Finding the share of Se replaced by S at which TaPbSe2 (P-6m2) has the wanted density

The question for TaPbSe2 (P-6m2) is at which share of Se replaced by S its density reaches 9.00 g/cm³, within 0.04 g/cm³. We answer it with LDA calculations in VASP. The available settings are 0, 33.3, 50, 83.3 and 100 %, and any answer must come from this list.

At 83.3 %, the starting point, the result is 9.15 g/cm³. Too high, and with one run we do not know in which direction to change the setting. The second run, at 100 %, gives 9.00 g/cm³. That meets the target of 9.00 g/cm³ within the tolerance, which ends the search after two runs.